At which biaxial strain in the (0001) plane does the band gap of WMoSe2S2 (P-6m2) reach 0.47 eV, within 0.02 eV? Calculations with r2SCAN+D3(BJ) in the unnamed code answer this. Runs can be made at -1, -0.5, 0, +0.5 and +1 % only.

At -0.5 %, the first result is 0.67 eV. This lies above the target. To find the direction, a run at 0 % follows. It yields 0.56 eV.

A straight line through the last two runs reaches the target at about +0.41 %. The nearest available setting is +0.5 %. It gives 0.46 eV. This is within the tolerance, and the search ended.